Transverse strain of NaF (rock salt) as a function of strain along [110] under uniaxial stress

Search over strain along [110] under uniaxial stress for NaF (rock salt). Goal: transverse strain = -0.20 % within 0.04 %. Runs: MACE-MPA-0, MACE. Runs are available only at -2, -1, +1 and +2 %.

Initial setting -1 %, result 0.20 %. Value so far is too high. Since a crystal that is stretched in one direction usually shrinks across it, the next setting is +2 %, which gives -0.42 %.

From a linear fit to the last two runs, target near +0.9 %. Closest setting +1 % gives -0.21 %. That meets the tolerance. No further runs needed.